We search among 12 crystals that contain antimony for a crystal with a maximum zone-centre phonon frequency without LO shift of 652.69 cm⁻¹, within 20.00 cm⁻¹. We calculate the maximum zone-centre phonon frequency without LO shift for one candidate at a time with r2SCAN in the unnamed plane-wave code.

For each candidate, the mean nearest-neighbour distance is known from earlier calculations, as the following table shows.

| candidate | mean nearest-neighbour distance (Å) |
|---|---|
| SrSb2O6 (P-31m) | 2.057 |
| InCu2Sb (P-6m2) | 2.598 |
| Sc2NbSbO8 (Cm) | 1.941 |
| Al2SbP (P3m1) | 2.456 |
| Cu3SbTe4 (I-42m) | 2.596 |
| ScAlSb2O6 (R3m) | 1.955 |
| Al7Sb2As2P3 (R3m) | 2.445 |
| Sr2Ca2Sb2O (Imm2) | 2.779 |
| GaIn5SbP5 (P3m1) | 2.537 |
| ScPtSb (half-Heusler) | 2.751 |
| InAlSb2 (Pmn2_1) | 2.708 |
| Al2In3SbN4 (Cm) | 2.073 |

The choice of candidates follows a trend seen in earlier results for crystals that contain antimony. In these, a larger mean nearest-neighbour distance usually comes with a lower maximum zone-centre phonon frequency without LO shift.

For Al7Sb2As2P3, the first candidate, the calculation gives 458.56 cm⁻¹.

A smaller mean nearest-neighbour distance should raise the result, so we calculate Al2In3SbN4, with 2.073 Å, and find 665.14 cm⁻¹.

This crystal fulfils the criterion, which concludes the search.